**Finding the pressure that gives ZnGe4S5 (I4/mmm) a chosen density**

This section looks for the pressure at which the density of ZnGe4S5 (I4/mmm) comes to 4.659 g/cm³ (to within 0.020 g/cm³). The calculations use WC in SIESTA. Only the settings 0, 2, 4 and 6 GPa are available for calculation.

The search starts at 0 GPa. The result there is 4.520 g/cm³. The value so far is too low. Since pressure raises the density, the next setting to try is 4 GPa, which gives 4.763 g/cm³.

A straight line through the last two runs reaches the target at about 2.3 GPa. The nearest available setting is 2 GPa, which gives 4.647 g/cm³. That is close enough to the target to count, and the search ends here.